Using PBEsol+D3(BJ) in SIESTA, I compute the band gap of one candidate after another among 12 films with (11-20) faces until one is at 3.741 eV to within 0.100 eV. The mean nearest-neighbour distance for every candidate is known from previous runs. Here they are:

\begin{tabular}{lrrr}
\hline
candidate & crystal structure & film & mean nearest-neighbour distance (Å) \\
\hline
RbLaF4(11-20) & R-3m & 4.2 Å & 2.35 \\
MgZnO2(11-20) & P3m1 & 9.8 Å & 1.93 \\
MgHgS2(11-20) & R3m & 6.1 Å & 2.44 \\
CdZnS2(11-20) & P3m1 & 5.9 Å & 2.35 \\
LaAgF4(11-20) & R-3m & 4.1 Å & 2.21 \\
Sr2IN(11-20) & R-3m & 4.0 Å & 2.62 \\
In2S3(11-20) & R-3c & 6.6 Å & 2.52 \\
KBiS2(11-20) & R-3m & 8.3 Å & 2.74 \\
ZnCdSe2(11-20) & R3m & 4.1 Å & 2.45 \\
Zn3Cd2S5(11-20) & R3m & 7.8 Å & 2.33 \\
AlInP2(11-20) & R3m & 8.1 Å & 2.40 \\
Zn2AsBr(11-20) & R3m & 6.1 Å & 2.40 \\
\hline
\end{tabular}

I go by a trend among films with (11-20) faces: a larger mean nearest-neighbour distance usually comes with a smaller band gap. I started with ZnCdSe2(11-20) and got 2.360 eV. That is too low, so next is a crystal with a smaller mean nearest-neighbour distance: LaAgF4(11-20), at 2.21 Å. It gives 3.735 eV. This is within tolerance, so the search ends here after two runs.